## Looking among crystals with the zinc-blende structure for a set elastic constant C12

The search covers 12 crystals with the zinc-blende structure, looking for an elastic constant C12 of 42.69 GPa give or take 3.00 GPa. Each candidate is calculated in turn, with PET-OMat-S in UPET.

The table lists the mean nearest-neighbour distance for each candidate, taken from earlier calculations.

| candidate | mean nearest-neighbour distance (Å) |
|---|---|
| GaGe | 2.52 |
| GaBi | 2.80 |
| InGe | 2.71 |
| BeS | 2.11 |
| MgTe | 2.82 |
| BAs | 2.09 |
| WC | 2.04 |
| AlSb | 2.70 |
| MgO | 2.00 |
| BeSe | 2.24 |
| SnPb | 2.97 |
| GeSn | 2.69 |

Earlier results suggest a rule for crystals with the zinc-blende structure. Those with a larger mean nearest-neighbour distance mostly show a lower elastic constant C12, and the next candidate is picked accordingly.

1. First candidate: MgTe. It gives 26.89 GPa.
2. The result falls short. Choosing a smaller mean nearest-neighbour distance leads to InGe (2.71 Å), which gives 42.88 GPa.

That result meets the target of 42.69 GPa, and the search stops after two runs.